Problem: which of 11 crystals that contain silver has an effective hole mass of 0.32 mₑ, within 0.02 mₑ? The effective hole mass is calculated with r2SCAN+D3(BJ)-ATM in the unnamed plane-wave code, one candidate at a time. Earlier calculations give the following values of band gap for the candidates.

```
candidate   structure  band gap (eV)
LiAg3O2          R-3m          1.176
Cd2AgCCl         Imma          1.446
In2Ag2SeS3         C2          0.739
MgAg2GeSe4        I-4          1.022
AlGaAg2S4         I-4          2.083
LaAgSeO          P3m1          0.298
TaCuAg2Te4      P-42m          1.317
Ag8S3O          F-43m          1.451
AgSbS            Pnma          0.317
ZnAg2SnS4      Pmn2_1          0.835
Ag8SO3          F-43m          0.649
```

Guide for the choice: in earlier results for crystals that contain silver, the effective hole mass is mostly larger where the band gap is larger.

The search begins with Cd2AgCCl, which gives 1.12 mₑ.

Too high. Next is AgSbS, chosen for its smaller band gap of 0.317 eV, and it gives 0.22 mₑ.

Since the value is too low, the search moves to a larger band gap. The choice is In2Ag2SeS3 (0.739 eV), which gives 0.31 mₑ.

The search therefore ends here, after three runs, with the crystal that reaches 0.32 mₑ.